Finding the biaxial strain in the (0001) plane that gives Si3Ge3N8 (R3) a chosen volume per atom

At what biaxial strain in the (0001) plane does the volume per atom of Si3Ge3N8 (R3) reach 9.760 Å³, to within 0.030 Å³? We answer this with calculations using PBEsol in Quantum ESPRESSO 7.5. Only the settings -4.5, -3, -1.5 and 0 % are open to calculation, and no values in between can be tried.

We begin at 0 % and obtain 10.440 Å³.

So far the value is too high. Physics gives a clear hint here: stretching a crystal usually gives it more volume. Following that hint, we move to −1.5 % and obtain 10.210 Å³.

A linear estimate from the last two runs puts the target near −4.4 %. The nearest setting we can use is −4.5 %, and it gives 9.765 Å³.

That is close enough to the target of 9.760 Å³, so we stop.